We look for the strain along [001] under uniaxial stress that gives CoNiCu2 (Imm2) a density of 9.186 g/cm³, within 0.007 g/cm³. Each run is a PBEsol calculation in GPAW. Only the settings -1.5, 0, +1.5 and +3 % can be used for the runs.

The first run is at −1.5 %. It gives 9.337 g/cm³. With 0 % we get 9.289 g/cm³. We chose this setting because the last value was too high and stretching a crystal usually lowers its density. We draw a straight line through the last two results. It meets the target at about +3.2 %. We run at +3 %, the closest setting we have, and get 9.189 g/cm³. This lies within the tolerance. The search took three runs.

The table below lists all runs in the order in which they were made.

```
strain (%)  density (g/cm³)
−1.5                  9.337
0                     9.289
3                     9.189
```